### Selecting from crystals of space group R32 a crystal with a wanted formation energy

Find, among 10 crystals of space group R32, one with a formation energy of -0.4981 eV/atom within 0.1000 eV/atom. Each candidate is calculated in turn with r2SCAN in GPAW 26.7.0. Each candidate's mean atomic mass is available from the start:

| candidate | mean atomic mass (u) |
|---|---|
| BaZrAl2O6 | 37.85 |
| RbZn2BBr2O3 | 48.32 |
| Ag5Sn | 109.68 |
| BaTiAl2O6 | 33.52 |
| RbZn2BO3F2 | 34.78 |
| Co2Ru3Mo3 | 88.62 |
| Cu5Sn | 72.74 |
| Sc2TiPbO6 | 44.10 |
| BaHfAl2O6 | 46.58 |
| LuYS3 | 72.01 |

For crystals of space group R32, earlier results show that those with a higher mean atomic mass mostly have a higher formation energy, so the choice follows mean atomic mass.

1. Calculating Sc2TiPbO6 first yields a formation energy of -2.9095 eV/atom.
2. This is too low, so a crystal with a higher mean atomic mass comes next: Co2Ru3Mo3, with a mean atomic mass of 88.62 u. It gives 0.1502 eV/atom.
3. Linear estimate from the last two results: a mean atomic mass of about 79.19 u. The closest remaining candidate is Cu5Sn, at 72.74 u. It gives 0.0402 eV/atom.
4. Too high, so the next pick has a lower mean atomic mass: LuYS3, 72.01 u, giving -2.3906 eV/atom.

Solution. To reach -0.4981 eV/atom, the wanted crystal would need a mean atomic mass between 72.01 u and 72.74 u, as follows from the results and the search rule. No untried candidate falls in this interval, and the search closes here. The closest value obtained was 0.0402 eV/atom, for Cu5Sn.